We look for a crystal among 10 crystals of three elements whose entropy at 298 K is 44.41 J/(K·mol of atoms), to within 0.80 J/(K·mol of atoms). Each candidate is calculated in turn, using PET-OMAD-S in UPET 0.3.1.

The table below gives the mean nearest-neighbour distance of each candidate, taken from earlier calculations.

| candidate | mean nearest-neighbour distance (Å) |
|---|---|
| Al3Ru4Si (Im-3m) | 2.56 |
| Al2NiOs (P4/mmm) | 2.54 |
| Y3AgIr2 (P-3m1) | 2.95 |
| ZnBeS2 (P-4m2) | 2.17 |
| Al2CdSe4 (I-4) | 2.44 |
| LiAl2Ir (Heusler) | 2.59 |
| CoW2B2 (Immm) | 2.10 |
| ZnAl2Se4 (I-4) | 2.41 |
| K5Na3S4 (P-43m) | 3.04 |
| Sr3CaTe4 (Pm-3m) | 3.27 |

The choice of candidates follows a trend seen in earlier results for crystals of three elements. In these, a larger mean nearest-neighbour distance usually comes with a higher entropy at 298 K.

1. The first candidate is ZnAl2Se4. Its entropy at 298 K comes out as 33.07 J/(K·mol of atoms).
2. The result falls short of the target. So we choose Y3AgIr2, whose mean nearest-neighbour distance is larger at 2.95 Å. Its result is 42.57 J/(K·mol of atoms).
3. A straight line through the last two results puts the target at a mean nearest-neighbour distance of about 3.05 Å. Of the crystals left, K5Na3S4 comes nearest with 3.04 Å, and it gives 38.08 J/(K·mol of atoms).
4. Against the trend, K5Na3S4 gives a result further from the target. The search goes on, with mean nearest-neighbour distance as a guide but not a rule. As the result was below the target, the next candidate needed a larger mean nearest-neighbour distance. Sr3CaTe4, with 3.27 Å, gave 44.80 J/(K·mol of atoms).

This crystal fulfils the target of 44.41 J/(K·mol of atoms). The search is complete.